Out of 13 crystals of space group C2/m, we want the one with a band gap of 1.3 eV, within 0.1 eV. Candidates are calculated in turn with HSE06@PBE, using GPAW 26.7.0. The crystal structures were relaxed beforehand with PBE, a different method from the one used here. Listed below is the known mean atomic mass for each of the candidates.

```
candidate	mean atomic mass (u)
Mg6ZnCdSe8	59.71
NaSn2BiO6	56.54
Pb12TeSeS10	125.57
TaNO	70.32
Na2LaLuS4	61.01
WPb2O5	84.78
ZnSiO3	28.29
NbAlO4	30.65
TlAu3S2	143.23
Al2GaIn3N6	46.02
Sr4NbBiO8	55.74
Sr2ZrPbO6	56.97
RbAuBr3	104.43
```

Earlier results for crystals of space group C2/m show that those with a higher mean atomic mass mostly have a smaller band gap. We use this to choose the next candidate.

The first candidate is NbAlO4, and its band gap comes out as 5.5 eV. Since that is too high, we choose Pb12TeSeS10, with a higher mean atomic mass of 125.57 u, and obtain 0.8 eV. Drawing a line through the last two points, the target sits near a mean atomic mass of 115.47 u. RbAuBr3 comes closest with 104.43 u and gives 1.3 eV. So this crystal is the one we were looking for.